Screening crystals with the half-Heusler structure by transverse speed of sound

The aim is to find, among 13 crystals with the half-Heusler structure, one with a transverse speed of sound of 1.695 km/s, give or take 0.080 km/s. Candidates are calculated one by one with MACE-MPA-0 in MACE. The mean atomic mass of each candidate is already known and is listed below.

```
candidate	mean atomic mass (u)
RuWSi	104.33
HfPtGe	148.73
LaPtBi	180.99
HfCoBi	148.80
LuPtBi	193.01
ScNiP	44.87
TiNiGe	59.73
ZnGaAu	110.69
ScNiBi	104.21
MgAlAu	82.75
LiZnP	34.43
NiMoSi	60.91
TiRuTe	92.18
```

The choice is guided by a trend seen earlier for crystals with the half-Heusler structure: those with a higher mean atomic mass tend to have a lower transverse speed of sound. The search opens with LiZnP, and the result is 3.505 km/s. That is too high, so a crystal with a higher mean atomic mass is next: HfCoBi, whose mean atomic mass is 148.80 u. It gives 2.301 km/s. Above target. Next is LuPtBi, chosen for its higher mean atomic mass (193.01 u), and it gives 1.552 km/s. Joining the last two results with a straight line suggests a mean atomic mass near 184.57 u. Among those left, LaPtBi is nearest with 180.99 u. It comes out at 1.709 km/s. This is the crystal we were looking for, found after four runs.